**Finding the pressure at which KInP2S7 (C2) reaches a target lattice parameter c**

The question is at which pressure the lattice parameter c of KInP2S7 (C2) reaches 6.122 Å, within 0.020 Å. This can be answered with calculations using PBEsol in the unnamed code. Of all the settings one might want, only 0, 0.5, 1 and 2 GPa can actually be computed.

A first run at 0 GPa comes out at 6.335 Å. The value so far is too high. Since pressure usually shortens the lattice parameters, the next setting to try is 0.5 GPa, which gives 6.210 Å.

From a straight line through the two most recent results, the target should be at about 0.85 GPa. The run at 1 GPa, as close as possible to that, gives 6.110 Å. That falls within the tolerance around the target, which ends the search.